# The pressure at which Al3B5N8 (Pmm2) reaches a target lattice parameter b

We ask at which pressure the lattice parameter b of Al3B5N8 (Pmm2) reaches 5.741 Å within 0.010 Å, and answer this with vdW-DF-cx calculations in SIESTA 5.4.2. We compute this quantity only at 0, 1, 2 and 3 GPa.

The first run, at 1 GPa, gives 5.837 Å.

So far the value is too high. The known trend that pressure usually shortens the lattice parameters points toward 2 GPa, and the run there produces 5.745 Å. This run satisfies the tolerance and completes the search.